We want to find the biaxial strain in the (0001) plane at which the mean nearest-neighbour distance of Mn2SeS (R-3m) reaches 2.57 Å, within 0.01 Å. To answer this, we run calculations with PBEsol in GPAW. Only the settings 0, +1.5, +3 and +4.5 % are open to us for calculations.

We begin with a run at 0 %, which gives 2.54 Å. So far the result is too low. We know that stretching a crystal usually moves its atoms apart. This points to +3 %, which yields 2.57 Å. We reach the target at +3 %, with a result of 2.57 Å, after two runs.